# The minimum direct gap of SnPbO2 (single layer) as a function of biaxial strain in its plane

For SnPbO2 (single layer), we search for the biaxial strain in its plane that gives a minimum direct gap of 2.41 eV within 0.03 eV. The runs use LDA in VASP 6.6.1. All geometries had been optimized with PBE before this work. Calculations are available only at 0, +0.8, +1.6 and +3.2 %.

A first run at 0 % yields 2.49 eV.

The search began at an end of the available settings. That result exceeds the target. The next candidate is +0.8 %, on the only side left. It yields 2.36 eV. Between the neighbouring settings 0 % and +0.8 %, the result passes through the target of 2.41 eV. Neither setting is within the tolerance. The nearest result is 2.36 eV at +0.8 %. By linear interpolation, the target would be reached at about +0.49 %.